# Finding the biaxial strain in the (0001) plane that gives Al2GaN3 (P3m1) a chosen minimum direct gap

The minimum direct gap of Al2GaN3 (P3m1) depends on the biaxial strain in the (0001) plane. We look for the biaxial strain in the (0001) plane that gives 3.59 eV, within 0.01 eV. For this we run rSCAN calculations in VASP. Only a fixed set of settings is available. These are -3, -2, -1 and 0 %.

The first run is at −2 %. It gives 3.67 eV.

Too high so far. A single run cannot show the direction. We therefore try −3 %, which gives 3.69 eV.

The result moved away from the target. We therefore try −1 %, in the other direction. The result is 3.63 eV.

A linear estimate from the last two runs points to about +0.3 %. We take the nearest setting, 0 %. The result is 3.57 eV.

The target, 3.59 eV, falls between the results for −1 % and 0 %. No setting lies between these two. Neither result is close enough. The best available is 0 %, which gives 3.57 eV. Linear interpolation puts the target at about −0.3 %.